Worked example: the number of layers at which BeCl2 (CdI2 type) reaches a given minimum direct gap

Worked exercise: using LDA (VWN) in FLEUR MaX-R8.1, determine the number of layers for which the minimum direct gap of BeCl2 (CdI2 type) equals 6.06 eV to within 0.01 eV. Before these calculations were made, each structure was relaxed using PBE+D3(BJ). We are restricted to the settings 1, 2, 3 and 4 layers, since runs are possible at these and at no others.

We begin at 1 layer and obtain 6.15 eV. The opening run, at an extreme setting, gave too high a value. That leaves settings on a single side. Next is 3 layers, with a result of 6.08 eV. The direction was correct but the distance too small, so 4 layers comes next, giving 6.06 eV. This is within the tolerance, so the search stops here.